From a pool of 10 single layers that contain sulfur, one candidate at a time is calculated with HSEsol in VASP 6.6.1, with the goal of finding an electron affinity of 4.311 eV to within 0.100 eV. The geometries used here were obtained from earlier relaxations with LDA.

The candidates are listed below together with their band gap, as obtained in earlier calculations.

| candidate | band gap (eV) |
|---|---|
| WMoSe3S | 2.244 |
| SbSBr | 0.931 |
| Ge2SeS | 1.506 |
| Sn2SeS | 1.502 |
| Pb2SeS | 1.814 |
| ZrSnS4 | 1.008 |
| WMoS4 | 2.404 |
| HfSnS4 | 1.043 |
| BiSBr | 2.133 |
| NbReW2S8 | 2.344 |

For single layers that contain sulfur, earlier data suggest that the electron affinity is mostly smaller where the band gap is larger, which is used to direct the search.

1. For the first candidate, ZrSnS4, the calculated electron affinity is 6.124 eV.
2. As this exceeds the target, a crystal with a larger band gap is chosen next: Pb2SeS, with 1.814 eV, which gives 2.852 eV.
3. A straight line through the last two results places the target at a band gap of about 1.455 eV. Of the remaining candidates, Sn2SeS (1.502 eV) comes closest and gives 3.109 eV.
4. Since the result lies below the target, the next candidate should have a smaller band gap. The choice is HfSnS4 (1.043 eV), giving 6.098 eV.

On the basis of the results obtained and the rule guiding the search, the sought crystal is expected to have a band gap between 1.043 eV and 1.502 eV. None of the remaining untested candidates falls within this interval, and the search therefore ends without a match after four runs. The closest result was obtained for Sn2SeS, at 3.109 eV.